Adjusting pressure to reach a target volume per atom for LiAl (Fd-3m)

Using r2SCAN in the unnamed code, I search for the pressure that gives LiAl (Fd-3m) a volume per atom of 14.7 Å³, with a tolerance of 0.2 Å³. In this workflow I am limited to the settings 0, 5, 10, 15 and 20 GPa.

I start at 0 GPa, which gives 16.0 Å³. The value so far is too high. Since pressure lowers the volume per atom, I moved to 5 GPa, which gave 14.7 Å³. The search is complete after two runs, as the result falls within the tolerance.